# Screening of crystals that contain aluminium for bulk modulus

This memo describes a search among 11 crystals that contain aluminium for one with a bulk modulus of 211.4 GPa, within 6.0 GPa. Candidates are calculated one by one with PET-OMAD-S in UPET 0.3.1.

For each candidate, the formation energy is already known from previous calculations and is listed below.

```
candidate           formation energy (eV/atom)
AlIn3Hg2Se8 (C2)                       -0.4919
AlGaSbN (Pmm2)                         -0.1840
Y2Sc4AlGaN8 (Fmmm)                     -1.6102
Sc4AlN5 (C2/m)                         -1.8964
Al5AsP4 (Imm2)                         -0.5394
AlIn7Sb3As2P3 (Pm)                     -0.1474
Al3Ir (Pmm2)                           -0.4508
Al2CuPt (P2/m)                         -0.4954
Al2In2SbAsP2 (Pm)                      -0.2399
AlGa2In3P6 (P31m)                      -0.2956
Al2InSbP2 (P3m1)                       -0.2581
```

Within crystals that contain aluminium, earlier results show a lower bulk modulus for most of those with a higher formation energy. This serves as a guide in choosing among the candidates. A first calculation, for Y2Sc4AlGaN8, gives 192.3 GPa. To raise the result, the next crystal has a lower formation energy: Sc4AlN5, at -1.8964 eV/atom. Its calculation gives 208.8 GPa. The search is therefore complete, with this crystal as the result after two runs.